The biaxial strain in the (0001) plane at which AlGaO3 (R32) reaches a given volume per atom

Task: find the biaxial strain in the (0001) plane at which AlGaO3 (R32) has a volume per atom of 9.33 Å³, within 0.01 Å³. The runs use PBEsol in VASP. The available settings are 0, +0.5, +1 and +1.5 %, and no others.

The first run is at 0 %. It gives 9.15 Å³.

The result is too low. Recall that stretching a crystal usually gives it more volume. We therefore try +0.5 % and get 9.21 Å³.

Draw a straight line through the last two results. It meets the target near +1.50 %. So the next run is at +1.5 %, which gives 9.33 Å³.

This is within the tolerance. The search ends.

All runs described above are listed here in order.

```json
[
  {"strain (%)": 0, "volume per atom (Å³)": 9.15},
  {"strain (%)": 0.5, "volume per atom (Å³)": 9.21},
  {"strain (%)": 1.5, "volume per atom (Å³)": 9.33}
]
```